Target: an electron affinity of 3.7 eV, within 0.1 eV. Candidates: 14 films that contain oxygen. Each is calculated in turn with r2SCAN, using VASP 6.6.1. All calculations use structures relaxed earlier with PBEsol. The band gap of each candidate is known from earlier calculations and listed below.

| candidate | crystal structure | film | band gap (eV) |
|---|---|---|---|
| LaBiSe2O(101) | P4/nmm | 7.9 Å | 0.269 |
| ZrTiO4(001) | P2/c | 12.7 Å | 2.644 |
| MgO(11-20) | wurtzite | 9.9 Å | 3.762 |
| CdO(11-20) | wurtzite | 3.6 Å | 1.585 |
| YNbO4(001) | P2/c | 10.5 Å | 3.873 |
| ZrSiSeO3(110) | – | 9 Å, Se at the surface | 1.581 |
| TiVO4(100) | Cmmm | 12.9 Å | 0.218 |
| ZrHfO4(010) | P2_1/m | 7.1 Å | 4.046 |
| KClO3(010) | – | 8 Å, O at the surface | 5.577 |
| Zn2SO(110) | P4/mmm | 9.5 Å | 1.072 |
| MgSnO2(010) | P2_1/m | 7.0 Å | 2.048 |
| LiGaO2(001) | I4_1/amd | 6.4 Å | 1.903 |
| La3YO6(010) | Cm | 5.8 Å | 3.029 |
| Zr4HfO10(101) | I4/m | 8.5 Å | 4.435 |

The choice uses a trend from earlier results for films that contain oxygen: where the band gap is larger, the electron affinity is mostly smaller.

The first candidate is Zr4HfO10(101). Its electron affinity comes out as 2.2 eV. Too low, so next a crystal with a smaller band gap: ZrTiO4(001), at 2.644 eV. It gives 3.7 eV. The search is over: this is the crystal sought. Total: two runs.